Locating a wanted mean nearest-neighbour distance among crystals that contain arsenic

To find a mean nearest-neighbour distance of 2.540 Å, within 0.030 Å, among 16 crystals that contain arsenic, we evaluate the candidates one at a time with rev-vdW-DF2 in CP2K 2026.2. The known mean atomic mass of the candidates is collected in the following table.

```
candidate          mean atomic mass (u)
MoAs (I4_1md)                      85.4
Mg3As2 (Pn-3m)                     44.6
In5As3P2 (R3m)                     86.1
AlIn4As5 (R3m)                     86.1
BaCdAsF (P4/nmm)                   85.9
AlGaIn2As4 (I-4)                   78.3
Al2InAsN2 (I-4m2)                  45.3
Al3SbAsP (Imm2)                    51.4
B3AsP2 (Imm2)                      28.2
Ga2InAsP2 (P3m1)                   65.2
BAsO4 (I-4)                        25.0
Al2GaAsN2 (I-4m2)                  37.8
Tl2SnAs2S6 (P-3)                   79.1
Al5GaAs3P3 (P3m1)                  43.5
Ba8Bi2AsP (Amm2)                  135.2
WAsBr (P-6m2)                     112.9
```

The choice follows a trend from earlier results for crystals that contain arsenic: those with a higher mean atomic mass mostly have a larger mean nearest-neighbour distance. For the first candidate, B3AsP2, the calculation gives 1.979 Å. That is too low, so the next candidate has a higher mean atomic mass: Ga2InAsP2, at 65.2 u. It gives 2.454 Å. From the last two results, a linear estimate places the target at a mean atomic mass of about 71.9 u. We choose AlGaIn2As4, whose mean atomic mass of 78.3 u is nearest, and obtain 2.534 Å. This crystal is the one the search looks for, so the search ends.